Calculations with PBE+D3(BJ) in VASP 6.6.1 were run to find the strain along [0001] under uniaxial stress that brings the volume per atom of Sn2TeSeS2 (P3m1) to 24.99 Å³, within 0.01 Å³. For this search, the permitted settings are -1.5, -1, -0.5 and 0 % and no others.

Starting at 0 %, the calculation yields 25.17 Å³.

Because stretching a crystal usually gives it more volume, a value that is too high calls for a move toward −1 %. The run there gives 24.99 Å³. With this, the search is complete after two runs.